The aim here is to find the strain along [0001] under uniaxial stress at which the uniaxial stress of WMoTe2S2 (P-6m2) reaches 0.38 GPa, within 0.07 GPa. The calculations use PBE+D3(BJ) in VASP 6.6.1. The settings available for the runs were -1, -0.5, +0.5 and +1 %, and no others.

The search begins at -0.5 %, with a result of -0.36 GPa. The value so far is too low. Since more stretching needs more tensile stress, the next setting should lie on the side that corrects this, so we try +1 %, which gives 0.64 GPa. A linear estimate from the last two runs puts the target near +0.61 %, so we run at +0.5 %, the closest setting available, and get 0.34 GPa. Since the result now agrees with the target within the tolerance, no further runs are needed.

Below is the full list of runs from this part of the work, in chronological order.

| strain (%) | uniaxial stress (GPa) |
|---|---|
| -0.5 | -0.36 |
| 1 | 0.64 |
| 0.5 | 0.34 |